The task is to find, among 8 crystals of 5 elements, a crystal whose effective electron mass lies within 0.01 mₑ of 0.45 mₑ. Candidates are calculated one after the other with mBJ in VASP 6.6.1. Structural relaxation had been done earlier, with PBEsol. Values of the band gap for all candidates come from earlier calculations and are shown here.

| candidate | structure | band gap (eV) |
|---|---|---|
| NaLiMgGeO4 | C2/m | 5.4 |
| Si3GeP4SeO | P1 | 1.3 |
| GaInP2N4O2 | P1 | 4.1 |
| HfSiGeSnO8 | I-4 | 4.5 |
| Hg2Pb2Te2SeS | Pmm2 | 0.6 |
| Li4H4SeSO10 | P1 | 6.9 |
| ScAlGaInO6 | Cm | 4.9 |
| ZrSiGePbO8 | P2 | 2.7 |

Among crystals of 5 elements, a larger band gap has mostly gone with a larger effective electron mass in earlier results, and the search uses this as a guide.

1. The first candidate is NaLiMgGeO4, and its effective electron mass comes out as 0.52 mₑ.
2. With the value too high, a candidate with a smaller band gap follows. ScAlGaInO6, whose band gap is 4.9 eV, gives 0.45 mₑ.

The crystal therefore meets the condition, and no further candidates need to be checked.